Calculations with PBEsol in VASP 6.6.1 are used to find the biaxial strain in the (0001) plane at which InAlN2 (R-3m) has a band gap of 1.85 eV, to within 0.01 eV. The choice is limited to -0.5, 0, +0.5 and +1 %, because runs were possible only at these settings.

We start at 0 %, which gives 1.93 eV. The value is too high. Since a single run does not show the direction, a second run follows at +1 %, giving 1.78 eV. From a straight line through the last two runs, the target should be reached near +0.53 %. The run at +0.5 %, the nearest available setting, gives 1.85 eV. The difference from the target is within the tolerance, and the search was complete after three runs.